Which biaxial strain in the (110) plane gives Sn (diamond) the wanted in-plane stress

I looked for the biaxial strain in the (110) plane that gives Sn (diamond) an in-plane stress of -0.92 GPa, allowing 0.08 GPa either way. The calculations use LDA in SIESTA. The available runs cover -1, -0.5, +0.5 and +1 % and nothing in between.

My first calculation is at -0.5 %. It gives -0.43 GPa. At this point the value was too high, and it is known that more stretching needs more tensile stress. Following that, I tried -1 %, which gave -0.87 GPa. This lies close enough to the target of -0.92 GPa, and I stopped after two runs.